Reaching a chosen volume per atom in TbCo2Ni3 (Cmmm) by adjusting biaxial strain in the (100) plane

For TbCo2Ni3 (Cmmm), we search for the biaxial strain in the (100) plane that yields a volume per atom of 13.094 Å³, allowing a deviation of 0.020 Å³. Each trial is a calculation with PBEsol in VASP. In answering it, we can draw only on calculations at -2, -1, 0 and +1 %, the settings at which runs are possible.

We begin at 0 %, where the calculation yields 12.943 Å³.

The result up to this point is too low. It is known that stretching a crystal usually gives it more volume, so the setting has to be shifted accordingly, and with +1 % the calculation gives 13.091 Å³. Since this is within the tolerance, no further runs are needed, and the search ends after two runs.